At what share of Ta replaced by Nb is the formation energy of TaAsO5 (Pnma) -1.953 eV/atom, to within 0.004 eV/atom? We find out with PBE calculations in VASP 6.6.1. Runs are possible only at 0, 25, 50, 75 and 100 %.

The first try uses 50 % and yields -1.997 eV/atom. That is too low. One run does not show which way to go, so a second run follows at 0 %. It gives -2.041 eV/atom. The change goes the wrong way. On the other side, at 75 %, the value is -1.975 eV/atom. The result moves closer but still misses the target. A run further on, at 100 %, gives -1.952 eV/atom. The value falls within the tolerance. No further run is needed.